Setting the bulk modulus of HfC (rock salt) by varying the share of C replaced by N

Which share of C replaced by N gives HfC (rock salt) a bulk modulus of 240 GPa, within 2 GPa? We address this with PET-OMAD-S calculations in UPET. Calculations are available only at 0, 25, 50, 75 and 100 %.

We start at 50 %. This gives 246 GPa. This value is too high. One run does not show the direction, so we try 25 %. It gives 240 GPa. This is within the tolerance, so no further run is needed.